I looked for a Debye temperature of 337.2 K, within 10.0 K, among 11 crystals of space group C2 that contain oxygen. Each candidate was calculated in turn, using SevenNet-l3i5 in SevenNet.

The table lists the mean atomic mass of each candidate. These values were known beforehand.

| candidate | mean atomic mass (u) |
|---|---|
| Si4GeSnO12 | 28 |
| Au2AsPO8 | 52 |
| Al3BiAs2O12 | 35 |
| YAlSi2O7 | 26 |
| Al3SbAs2O12 | 30 |
| B3SbO6 | 25 |
| LaYNb2O8 | 45 |
| LaLuNb2O8 | 52 |
| Lu2TaNbO8 | 63 |
| Li4ZrTiO6 | 22 |
| Si2GeSnO8 | 31 |

For crystals of space group C2 that contain oxygen, earlier results show a clear trend. A higher mean atomic mass usually means a lower Debye temperature. So I picked candidates with that in mind.

Si4GeSnO12 came first, with a result of 401.2 K. The value was too high, so the next candidate needed a higher mean atomic mass. Al3BiAs2O12 has 35 u. Its result was 277.5 K. From the last two results, a linear estimate suggests a mean atomic mass of about 32 u. So I ran Si2GeSnO8, whose mean atomic mass of 31 u is closest. That gave 335.9 K. That matches 337.2 K within the tolerance. This is the one. It took three runs.